The effective hole mass of crystals of three elements: selection of a crystal with the wanted value

From 13 crystals of three elements, a crystal with an effective hole mass of 0.44 mₑ, within 0.04 mₑ, is to be found. Candidates are calculated singly with LAK in VASP 6.6.1. The calculations were based on structures previously relaxed with LDA. The minimum direct gap of each candidate is known from earlier calculations and is listed below.

| candidate | structure | minimum direct gap (eV) |
|---|---|---|
| YScN2 | C2/m | 1.1 |
| Zn5HgTe6 | P3m1 | 1.3 |
| Ta3VO10 | Pm | 2.0 |
| Zn5HgS6 | P3m1 | 1.9 |
| Zn2TeSe | P3m1 | 1.4 |
| ScTaO4 | P-4m2 | 3.8 |
| Lu2CdS4 | spinel | 1.9 |
| Zn5HgSe6 | P3m1 | 1.3 |
| K4BrCl3 | Pmmm | 5.8 |
| IrSbS | Pmn2_1 | 1.5 |
| In2CdS4 | spinel | 2.7 |
| Li7TaO6 | R3 | 5.5 |
| Li7TaS6 | R3 | 1.9 |

Among crystals of three elements, a larger minimum direct gap has mostly been found together with a larger effective hole mass in earlier calculations, and the search is guided accordingly.

ScTaO4 is calculated first, giving 1.20 mₑ. Since the value is too high, Zn5HgS6 is calculated next for its smaller minimum direct gap of 1.9 eV. The result is 0.67 mₑ. A straight line through the last two results puts the target at a minimum direct gap of about 1.1 eV. YScN2 comes nearest among those left (1.1 eV) and gives 0.38 mₑ. Since the value is too low, Zn5HgTe6 is calculated next for its larger minimum direct gap of 1.3 eV. The result is 0.30 mₑ. Zn5HgTe6 does not follow the rule of thumb, as its result moved away from the target. The minimum direct gap thus does not account for everything, and the search is continued. Since the value is too low, IrSbS is calculated next for its larger minimum direct gap of 1.5 eV. The result is 0.48 mₑ. This crystal is therefore the one that was sought, and the search ends.